Using HSE06+D3 in VASP, the biaxial strain in the (001) plane is varied until the minimum direct gap of HC5SIO (P2_1/c) lies within 0.004 eV of 2.108 eV. Only the settings -0.8, 0, +0.8 and +1.6 % were available for the runs.

With the setting at 0 %, the first result is 2.042 eV.

Since the value is below the target and a single run gives no direction, a second run follows at +0.8 %, giving 2.079 eV.

From a linear estimate through the last two runs, the target lies near +1.43 %, so the next run is at +1.6 %, the closest setting available. It gives 2.107 eV.

That result lies close enough to 2.108 eV, so no further run is needed.